Calculations with PBEsol, performed in the unnamed plane-wave code, were used to establish at which share of Pt replaced by Ni the Young's modulus of TiPtGe (half-Heusler) came to 231.27 GPa within a tolerance of 3.00 GPa. Runs were possible only at the following settings: 0, 25, 50, 75 and 100 %.

Starting at 75 %, the calculation gave a value of 210.22 GPa. This was lower than the target. A single result did not show in which direction to move, so the calculation was repeated at 50 %, which gave 196.56 GPa.

Reversing the direction, the next run was made at 100 %, where the value was 230.27 GPa. This met the target of 231.27 GPa within the tolerance, and no further runs were made.